You wanted to know at which share of Si replaced by Ge CoSi (P2_13) has a mean nearest-neighbour distance of 2.35 Å, to within 0.01 Å. I ran r2SCAN in the unnamed code at several settings to find out. Only 0, 25, 50, 75 and 100 % are available as settings for these runs.

Starting at 25 %, the calculation gave 2.31 Å. It came out too low. To find out which way to go, I ran 75 % as well and got 2.33 Å. Right direction, not far enough. Going on to 100 % gave 2.35 Å. Since that falls inside the tolerance, no further runs were needed. In total it took three runs.